At which biaxial strain in the (001) plane does the in-plane stress of VF2 (rutile) reach 0.6 GPa, within 0.1 GPa? Runs with MACE-MPA-0 in MACE answer this. The choice is limited to -1, -0.5, +0.5 and +1 %, since calculations are possible at these settings and at no others.

Starting at -1 %, the result is -1.1 GPa. It is known that more stretching needs more tensile stress. Because the current value is too low, the next run used -0.5 % and obtained -0.5 GPa.

By a straight line through the last two runs, the target lies at about +0.42 %. Taking the nearest setting, +0.5 %, the result is 0.5 GPa. Since the result is within the tolerance, the search ends.